### How the biaxial strain in the (0001) plane can bring CdPbTeSe (R3m) to a wanted volume per atom

At which biaxial strain in the (0001) plane does the volume per atom of CdPbTeSe (R3m) come to 30.20 Å³, within 0.02 Å³? This question is answered here with RPBE calculations in Quantum ESPRESSO. Only the settings -1.5, -1, -0.5 and 0 % were available for the runs.

Starting at 0 %, the calculation returns 30.36 Å³. It is known that stretching a crystal usually gives it more volume. As the current value was too high, this pointed towards −1 %, and that run returned 30.07 Å³. Drawing a straight line through the last two results, the target would be reached at about −0.55 %. The closest setting available is −0.5 %, and it gives 30.21 Å³. That is within the tolerance, so this run concluded the search.